Which of 11 crystals of two elements has a shear modulus of 33.3 GPa, within 2.0 GPa? Candidates are calculated one after another with PET-MAD-S 1.6 in UPET. The table below lists the volume per atom of every candidate, as obtained in earlier calculations.

```
candidate,structure,volume per atom (Å³)
LuSe,rock salt,22.22
SiGe,P-6m2,21.39
CsBr,rock salt,48.90
InAs,zinc blende,28.41
WMo,CsCl type,15.91
Th2Zn,I4/mcm,26.70
LiAs,P4/mmm,16.08
Ge2Pb,P-6m2,29.16
SiGe,Pmma,21.40
Li3Ag,Fm-3m,16.52
Bi7As,R3m,35.12
```

Among crystals of two elements, a larger volume per atom has mostly been found together with a lower shear modulus in earlier calculations, and the search is guided accordingly. Bi7As is calculated first, giving 13.4 GPa. The result is too low. InAs, whose volume per atom is smaller at 28.41 Å³, follows and gives 23.5 GPa. A straight line through the last two results puts the target at a volume per atom of about 21.90 Å³. LuSe comes nearest among those left (22.22 Å³) and gives 33.0 GPa. The crystal sought is thus identified after three runs.